**Tuning the mean nearest-neighbour distance of MgPbS2 (Pmmn) by strain along [100] under uniaxial stress**

Which strain along [100] under uniaxial stress gives MgPbS2 (Pmmn) a mean nearest-neighbour distance of 2.6434 Å? The tolerance is 0.0020 Å. Runs with PBEsol in VASP settle this. Each run must use one of the settings -2, -1, 0, +1 and +2 %.

A first calculation at 0 % yields 2.6573 Å. It is known that stretching a crystal usually moves its atoms apart. The value reached so far is too high. The next run therefore uses −1 %. Its result is 2.6486 Å.

By a linear estimate, the target lies near −1.6 %. The next run uses −2 %, which is nearest. It gives 2.6403 Å. The settings −2 % and −1 % are neighbours among those available. The target of 2.6434 Å lies between their results. Neither result is within the tolerance. The closer of the two is −2 %, with 2.6403 Å. A straight line between the two results reaches the target at about −1.6 %.